### The density of crystals that contain zinc: a screening

Which of 15 crystals that contain zinc has a density of 5.27 g/cm³, within 0.10 g/cm³? We calculate the density with PET-MAD-S 1.6+D3(BJ) in UPET, one candidate at a time.

We start from the mean atomic mass of each candidate, which the table gives:

| candidate | mean atomic mass (u) |
|---|---|
| ZnCdCl4 (C2/m) | 53.27 |
| ZnTe (zinc blende) | 96.49 |
| Zn3Si2GeN6 (P31m) | 34.08 |
| Zn2CdO3 (Imm2) | 48.53 |
| ZnCdSe2 (R3m) | 83.93 |
| Zn2AsBr (P2) | 71.40 |
| LiZnPS4 (I-4) | 33.08 |
| ZnCu2SnSe3S (P1) | 72.52 |
| ZnHgS2 (Cm) | 82.52 |
| Mg2Zn3S5 (R3m) | 40.51 |
| MgZnO2 (Cm) | 30.42 |
| ZnPbTe2 (P-6m2) | 131.94 |
| ZnCdSeS (P3m1) | 72.21 |
| ZnTe (P6_222) | 96.49 |
| Zn4Te3Se (R3m) | 90.41 |

Among crystals that contain zinc, a higher mean atomic mass mostly goes with a higher density, as earlier results show. The search uses this to choose its candidates. The first candidate, MgZnO2, gives 4.33 g/cm³. This is too low, so the next candidate has a higher mean atomic mass: ZnCdCl4, with 53.27 u. It gives 3.87 g/cm³. The value for ZnCdCl4 moves the wrong way. Clearly the mean atomic mass is not all that counts. Since the value is too low, we choose Zn4Te3Se, with a higher mean atomic mass of 90.41 u. The calculation gives 5.66 g/cm³. A straight line through the last two results puts the target at a mean atomic mass of about 82.32 u. Among the crystals left, ZnHgS2 comes nearest with 82.52 u, and it gives 6.17 g/cm³. Against the rule of thumb, ZnHgS2 takes us further from the target. The mean atomic mass does not decide the outcome alone. A lower mean atomic mass should bring the value down, so we try Zn2AsBr (71.40 u) and find 5.22 g/cm³. So the search ends here, with the crystal it looks for.